## Candidate search for a given Young's modulus among crystals that contain antimony

Which of 9 crystals that contain antimony has a Young's modulus of 61 GPa, within 1 GPa? The Young's modulus is calculated with MACE-MPA-0 in MACE 0.3.16 for one candidate at a time. Earlier calculations give the following values of formation energy for the candidates.

| candidate | structure | formation energy (eV/atom) |
|---|---|---|
| Al2GaInSb4 | Pm | -0.1443 |
| Ga4InSb5 | I-4 | -0.1504 |
| AlGa4Sb2As3 | Cm | -0.2746 |
| Al3Sb3As4P2 | Cm | -0.1282 |
| YSb | rock salt | -1.1693 |
| KNaSb2O6 | R3 | -1.7776 |
| Ba2TaSbO6 | P4/mmm | -2.6247 |
| GaIn4Sb4As | Cm | -0.1423 |
| AlInSbN | R3m | -0.0666 |

The choice relies on earlier results for crystals that contain antimony: where the formation energy is higher, the Young's modulus is mostly lower.

First candidate: Al3Sb3As4P2. Its Young's modulus is 56 GPa.

The value is too low. AlGa4Sb2As3, with a lower formation energy of -0.2746 eV/atom, comes next and gives 73 GPa.

Too high. Next is GaIn4Sb4As, with the higher formation energy of -0.1423 eV/atom, giving 50 GPa.

That is too low. Next comes a crystal with a lower formation energy: Ga4InSb5, at -0.1504 eV/atom. It gives 61 GPa.

This crystal satisfies the search for 61 GPa. Total: four runs.